## Tuning the density of Si11Ge (Cm) by varying the biaxial strain in the (001) plane

We look for the biaxial strain in the (001) plane that brings the density of Si11Ge (Cm) to 2.767 g/cm³, with a tolerance of 0.004 g/cm³, using LDA calculations in CP2K. Calculations can only be run at the following settings: -2.4, -1.6, -0.8 and 0 %.

The first run, at 0 %, gives 2.677 g/cm³. At this stage the value is too low. We know that stretching a crystal usually lowers its density, so we move to -0.8 % and obtain 2.707 g/cm³. A straight line through the last two runs reaches the target at about -2.40 %. The nearest available setting is -2.4 %, which gives 2.767 g/cm³. This is within the tolerance, so the search stops here.

All of the runs mentioned in this section are set out in the table below, in order of when they were carried out.

| strain (%) | density (g/cm³) |
|---|---|
| 0 | 2.677 |
| -0.8 | 2.707 |
| -2.4 | 2.767 |